# Sifting through crystals that contain magnesium for a given formation energy

Which of 16 crystals that contain magnesium has a formation energy of −2.80 eV/atom, within 0.10 eV/atom? Calculations with PBEsol in VASP, one candidate at a time, can find out. Previous calculations supply the volume per atom for all of the candidates, collected here.

```
candidate      structure  volume per atom (Å³)
Mg2SnO4           spinel                11.280
SrCaMg2O8            P-1                11.463
MgFe2O4           spinel                10.544
Mg2SiGeAs4           I-4                24.008
MgCdHg4O6           P3m1                16.331
MgCd2Cu2HgO6          Cm                13.684
Mg2ZnHgS4          I-42m                22.280
MgCdPb2Sb4           I-4                35.887
MgZnSeS       I2_12_12_1                22.483
SrMgTi2O6           P4mm                12.102
MgAuSn            P6_3mc                21.903
MgHg2Se3              C2                24.338
Mg4WSiO8            P3m1                11.071
Mg3Zn2S5            Immm                16.764
MgSiO3              Cmcm                 8.175
MgAl7              P-6m2                16.876
```

For crystals that contain magnesium, earlier calculations suggest that the formation energy is mostly higher when the volume per atom is larger. The choice of candidates follows that trend. The search starts with MgCdHg4O6, which gives −0.74 eV/atom. Too high, then. Next is MgSiO3, whose volume per atom of 8.175 Å³ is smaller, and it yields −2.74 eV/atom. That matches the target of −2.80 eV/atom, so this crystal is the one sought.